For Ca3PbF8 (Cmmm), which biaxial strain in the (001) plane gives an in-plane stress of 3.7 GPa within 0.4 GPa? Calculations with PET-MAD-S 1.6 in UPET answer this. The calculations cover -3, -1.5, +1.5 and +3 %. No other settings are available.

First run, at +1.5 %: 1.8 GPa.

The value so far is too low. Since more stretching needs more tensile stress, the next setting is +3 %. It gives 3.4 GPa. The target was 3.7 GPa. This result is within the tolerance, so the search stops.